A crystal is sought among 13 crystals that contain tungsten whose degree of spin polarisation near the Fermi level lies within 4.0 % of 21.8 %. The candidates are calculated in turn with SCAN, run in VASP 6.6.1. Before these calculations, the structures had been relaxed with a different method, PBEsol.

For all candidates the mean atomic mass is known in advance:

```
candidate,mean atomic mass (u)
Mn3WSb4 (P2/m),104.5
Cr3WSb4 (P2/m),103.4
CrWN2 (P-6m2),66.0
CrWN2 (P3m1),66.0
MnW (R-3m),119.4
ReWPb2O6 (Fm-3m),88.0
Fe3WSb4 (P2/m),104.8
MnW (Cmm2),119.4
MnW (CsCl type),119.4
Sr2CuWO6 (Fm-3m),51.9
Sr2CoWO6 (Fm-3m),51.4
Co6WMo (P-6m2),79.2
CrWSe6 (P4/mmm),88.7
```

For crystals that contain tungsten, earlier results suggest that a higher mean atomic mass usually comes with a lower degree of spin polarisation near the Fermi level, so the choice follows that trend.

1. The first candidate is Sr2CuWO6. Its degree of spin polarisation near the Fermi level comes out as 100.0 %.
2. The value is too high. Moving to a higher mean atomic mass, we calculate Fe3WSb4, whose mean atomic mass is 104.8 u, and obtain 24.2 %.

Since this value is within the tolerance of the target, the crystal is the one sought, found after two runs.